At which biaxial strain in the (001) plane does the strain normal to the plane of Ba2TiSnO6 (P4/mmm) reach -0.516 %, within 0.100 %? Calculations with PET-OMat-S in UPET are used to answer this. Calculations are available at -1.5, -0.75, +0.75 and +1.5 % and at no other settings.

The first run, at -1.5 %, gives 1.122 %.

It is known that a crystal that is stretched in a plane usually gets thinner across it. Given a value that is too high, the search turns to +0.75 %, where the result is -0.529 %. With -0.529 % at +0.75 %, the target of -0.516 % is reached within the tolerance. The search took two runs.